## Finding a target phonon-limited resistivity at 300 K among crystals of space group Pmm2

We search 9 crystals of space group Pmm2 for a phonon-limited resistivity at 300 K of 28 μΩ cm, within 1 μΩ cm. Each candidate is calculated in turn with PBEsol in the unnamed code.

The following table lists the Fermi velocity of the candidates. All values come from earlier calculations.

| candidate | mean Fermi velocity (×10⁵ m/s) |
|---|---|
| CuPtMo2 | 3.7 |
| AgIrW2 | 3.9 |
| AlCuRu2 | 2.8 |
| PtIrWMo | 5.3 |
| AlCuRh2 | 4.5 |
| InAu3 | 11.5 |
| CuAu3 | 10.6 |
| AgPtW2 | 4.0 |
| VWSiC | 2.8 |

Earlier work on crystals of space group Pmm2 shows a trend. A higher Fermi velocity mostly comes with a lower phonon-limited resistivity at 300 K. The next candidate is chosen with this in mind.

AgPtW2 is calculated first. It gives 21 μΩ cm. This is too low. So a crystal with a lower Fermi velocity is next: AlCuRu2, with a Fermi velocity of 2.8 ×10⁵ m/s. It gives 28 μΩ cm. AlCuRu2 gives 28 μΩ cm, which meets the target of 28 μΩ cm.